At what biaxial strain in the (001) plane does Si2Sn (I-4m2) reach a volume per atom of 23.397 Å³, to within 0.030 Å³? To find out, we run LDA calculations in CP2K 2026.2 at several settings. Only the following settings are available for runs: -2.25, -1.5, -0.75 and 0 %.

We start at 0 % and get 23.596 Å³. So far the value is too high, and stretching a crystal usually gives it more volume. That points to −1.5 % as the next setting, and it gives 23.174 Å³. Drawing a straight line through the last two points puts the target near −0.71 %. We run at −0.75 %, the closest setting we can use, and get 23.386 Å³. This is within the tolerance of the target, so the search stops here.

Every run so far appears in the table below, in the order in which it was made.

```
strain (%)	volume per atom (Å³)
0	23.596
-1.5	23.174
-0.75	23.386
```